Finding the right biaxial strain in the (0001) plane for the mean nearest-neighbour distance of Ga4CdSb4Se (R3m)

Which biaxial strain in the (0001) plane puts the mean nearest-neighbour distance of Ga4CdSb4Se (R3m) at 2.616 Å, allowing 0.002 Å either way? Runs with PBEsol in VASP provide the answer. Runs were possible at a fixed set of values, namely -1.6, -0.8, 0, +0.8 and +1.6 %.

The first run, at 0 %, gives 2.607 Å. The value stands too low at this point. Because stretching a crystal usually moves its atoms apart, the right move is clear. The search goes to +1.6 %. There it finds 2.622 Å. By a linear estimate, the target lies near +0.96 %. The next run uses the closest setting, +0.8 %. It returns 2.617 Å. That counts as a match for 2.616 Å. The search stops after three runs.